Using PET-MAD-S 1.6 in UPET 0.3.1, the pressure was adjusted from run to run to bring the density of KHgCl3 (cubic perovskite) to 4.109 g/cm³, within 0.020 g/cm³. The available settings are limited to 0, 0.5, 1 and 2 GPa.

Starting at 0 GPa, the value obtained is 3.933 g/cm³. The current value is too low, and pressure raises the density. The search therefore continued with 0.5 GPa, which produced 3.992 g/cm³. The direction was correct but the step too short. A run at 2 GPa returns 4.153 g/cm³. As the target is bracketed by 0.5 GPa and 2 GPa, a calculation at the intermediate setting 1 GPa follows, giving 4.048 g/cm³. Neither 1 GPa nor 2 GPa gives a result within the tolerance, although 4.109 g/cm³ lies between them. Of the two, 2 GPa is nearer, with 4.153 g/cm³. A linear estimate between the two results puts the target at about 1.58 GPa.